## Exercise: setting the Fermi velocity of TiSe2 (CdI2 type) by changing the pressure

Using MS2 in GPAW 26.7.0, we search for the pressure at which the Fermi velocity of TiSe2 (CdI2 type) equals 4.169 ×10⁵ m/s within 0.050 ×10⁵ m/s. The structures used here come from an earlier relaxation with r2SCAN+D3(BJ). The available runs cover 0, 1.5, 3 and 6 GPa, and no other settings.

At 0 GPa, the first calculation gives 3.262 ×10⁵ m/s.
Our first run sat at the end of the range of settings, and its value came out too low. Only settings on one side remain, so we try 3 GPa next, which gives 3.763 ×10⁵ m/s.
Fitting a straight line through the last two runs gives about 5.4 GPa for the target. The next run is therefore at 6 GPa, the nearest available setting, and gives 4.201 ×10⁵ m/s.
We are within the tolerance now, so the search stops here after three runs.